TaCoRhRu (Pmmm): density against pressure

Target: density of TaCoRhRu (Pmmm) equal to 13.330 g/cm³ ± 0.020 g/cm³, varying the pressure. Method: PBE, run in SIESTA 5.4.2. The set of permitted settings is restricted to 0, 2.5, 5 and 7.5 GPa.

A first calculation at 5 GPa returns 13.442 g/cm³. It is known that pressure raises the density. With the present value too high, the next run uses 0 GPa and gives 13.196 g/cm³. Assuming a straight line through the last two results, the target lies near 2.7 GPa. The run is made at the closest available setting, 2.5 GPa, and gives 13.321 g/cm³. The deviation from 13.330 g/cm³ is within the tolerance. The search is complete after three runs.